For PtWS4 (P2/m), the pressure is sought at which the lattice parameter a comes to 5.39 Å, within 0.01 Å. Each run is a calculation with r2SCAN+rVV10 in VASP. The set of settings at which calculations were possible is limited to 0, 0.5, 1 and 1.5 GPa.

At 0 GPa, the initial run yields 5.45 Å. The value obtained so far is too high. Since pressure usually shortens the lattice parameters, the next run uses 1 GPa, which gives 5.33 Å. A straight line through the preceding two runs meets the target at approximately 0.50 GPa. Since 0.5 GPa is the nearest setting available, the calculation is made there, giving 5.39 Å. This value meets the target of 5.39 Å within the tolerance, so no further runs are required.